Determination of the pressure at which AlGa (P4/mmm) attains a target Fermi velocity

For AlGa (P4/mmm), the pressure giving a Fermi velocity of 15.068 ×10⁵ m/s, with a tolerance of 0.030 ×10⁵ m/s, was searched for. The calculations were carried out at the PBE level using VASP 6.6.1. Calculations can be performed only at the following settings: 0, 2, 4, 6 and 8 GPa.

The search was started at 4 GPa. The result was 14.880 ×10⁵ m/s. With the value below the target and only one run available, a second point was required. At 8 GPa, 15.240 ×10⁵ m/s was obtained. Drawing a straight line through the last two points yields about 6.1 GPa for the target. The next run was therefore performed at 6 GPa, giving 15.057 ×10⁵ m/s. The target of 15.068 ×10⁵ m/s is thus met within the tolerance, and the search is ended after three runs.

All runs described above are listed in the table below in the order in which they were performed.

```
pressure (GPa)	mean Fermi velocity (×10⁵ m/s)
4	14.880
8	15.240
6	15.057
```